**Using the share of Zn replaced by Cu to reach a target density of states near the Fermi level for ZnO (rock salt)**

In this example, the question is at which share of Zn replaced by Cu the density of states near the Fermi level of ZnO (rock salt) reaches 0.72 states/eV per atom, within 0.03 states/eV per atom. To answer it, we run calculations with PBEsol in Quantum ESPRESSO 7.5. Before you choose, check which settings are available. The calculations exist only for 25, 50, 75 and 100 %.

At 75 %, the first run comes out at 0.54 states/eV per atom. Since the result is too low and a single run cannot show the direction, we try 25 % next, which gives 0.18 states/eV per atom. A straight line through the last two runs reaches the target at about 100 %. The nearest available setting is 100 %, which gives 0.71 states/eV per atom. Here the result matches the target of 0.72 states/eV per atom within the tolerance, and the search ends.

Below, each run from the steps above appears once, in the same order as in the text.

```
share replaced (%)  DOS within 0.4 eV of the Fermi level (states/eV per atom)
75                                                                       0.54
25                                                                       0.18
100                                                                      0.71
```